Search over biaxial strain in the (0001) plane for a target density in ScIn3O6 (R3)

This search aimed to find the biaxial strain in the (0001) plane that brings the density of ScIn3O6 (R3) to 6.099 g/cm³, within 0.008 g/cm³. All runs used PBE in SIESTA. Calculations could be set up at -0.8, 0, +0.8 and +1.6 % and at no other settings.

We started at 0 %, which gave 6.145 g/cm³.
Because stretching a crystal usually lowers its density and the last result was too high, the next setting followed directly: +1.6 %. Its run gave 6.044 g/cm³.
Following a straight line through the last two points, the target should be reached near +0.73 %. We used +0.8 %, the nearest available setting, and obtained 6.096 g/cm³.
The value was within the tolerance, so we stopped after three runs.